## Workflow record: bulk modulus of Ge2SnO6 (C2) controlled by share of O replaced by S

The aim was to find the share of O replaced by S at which the bulk modulus of Ge2SnO6 (C2) reached 27.88 GPa, within 0.40 GPa. Calculations with MACE-MPA-0+D3(BJ) in MACE were used to answer this. The set of settings at which runs could be made was restricted to 33.3, 66.7, 83.3 and 100 %.

The first run, at 33.3 %, gave 36.88 GPa. A value that was too high came from the first run, which had used the setting at the end of the range. The search therefore continued with 83.3 % on the only side left, and this run gave 29.70 GPa. Following a straight line through the last two points, the target was expected at about 96 %. The next run, at 100 %, gave 27.93 GPa. With 27.93 GPa at 100 %, the target was met. In total, three runs were made.